We calculate the mean nearest-neighbour distance of GaAlN2 (R-3m) with LDA in Quantum ESPRESSO at several values of the pressure until it equals 2.0363 Å within 0.0010 Å. Only the settings 0, 3, 6 and 12 GPa are available for runs.

Start at 0 GPa, which gives 2.0397 Å.

The value is too high. Since pressure usually brings the atoms closer together, the next setting is 3 GPa, which gives 2.0322 Å.

Between neighbouring settings 0 GPa and 3 GPa the result passes 2.0363 Å without coming within the tolerance. Best: 0 GPa, 2.0397 Å. Interpolated estimate: about 1.4 GPa.